The task is to find, among 11 films that contain zinc, one with a minimum direct gap of 2.35 eV, within 0.08 eV. Candidates are calculated one by one with LDA in GPAW 26.7.0. The table lists the mean nearest-neighbour distance of each candidate. The values come from earlier calculations.

| candidate | crystal structure | film | mean nearest-neighbour distance (Å) |
|---|---|---|---|
| Zn3SeS2(010) | Cc | 11.4 Å | 2.276 |
| MgZnO2(001) | – | 8 Å, Zn at the surface | 2.081 |
| ZnHg4Te5(100) | Imm2 | 6.7 Å | 2.672 |
| MgZnF4(100) | Cmmm | 12.9 Å | 1.939 |
| ZnGeN2(100) | Pna2_1 | 8.1 Å | 1.826 |
| BaZn2As2(010) | Pnma | 4.2 Å | 2.539 |
| ZnGeAs2(110) | I-42d | 7.9 Å | 2.383 |
| Zn2AsBr(11-20) | R3m | 4.1 Å | 2.336 |
| ZnTe(110) | zinc blende | 8.5 Å | 2.547 |
| Zn2Ge2As3P(110) | – | 8 Å, P at the surface | 2.343 |
| Zn2SeS(11-20) | P3m1 | 9.6 Å | 2.293 |

In films that contain zinc, the minimum direct gap is mostly smaller where the mean nearest-neighbour distance is larger. Earlier results show this, and we use it to choose. First candidate: ZnGeAs2(110), giving 0.84 eV. Since the result is too low, the next candidate has a smaller mean nearest-neighbour distance. This is MgZnO2(001), with 2.081 Å. Its result: 2.85 eV. The result is above the target. So the next pick is Zn3SeS2(010), with a larger mean nearest-neighbour distance of 2.276 Å. It gives 2.15 eV. The search ends without a match. The results so far and the search rule place the wanted mean nearest-neighbour distance between 2.081 Å and 2.276 Å. No untried candidate has a mean nearest-neighbour distance in that range. The closest result was that of Zn3SeS2(010), at 2.15 eV.